Control of volume per atom in InN (zinc blende) by biaxial strain in the (001) plane

The objective is a volume per atom of 15.076 Å³ for InN (zinc blende), to within 0.030 Å³, by adjusting the biaxial strain in the (001) plane. Each run is a PET-OMAD-S+D3(BJ) calculation in UPET. Calculations are available only at the following settings: -4.5, -3, -1.5 and 0 %.

An initial run is made at 0 % and gives 15.240 Å³. The value so far is too high. Since stretching a crystal usually gives it more volume, the next run uses -1.5 %, which gives 15.081 Å³. The result is close enough to the target, and the search stops after two runs.